The biaxial strain in the (10-10) plane at which YZnGaO4 (R3m) reaches a target volume per atom

The question was at which biaxial strain in the (10-10) plane the volume per atom of YZnGaO4 (R3m) comes to 13.03 Å³, within 0.02 Å³. We answered it with PBE calculations in CP2K. The accessible settings are restricted to -1.6, -0.8, 0, +0.8 and +1.6 %.

The first run, at 0 %, gave 12.82 Å³.

So far the result is too low. It is known that stretching a crystal usually gives it more volume. The search therefore moves to +0.8 %. There the value is 12.92 Å³.

A linear estimate from the last two runs places the target near +1.68 %. We used the nearest available setting, +1.6 %, and obtained 13.03 Å³.

This meets the tolerance. In total, the search required three runs.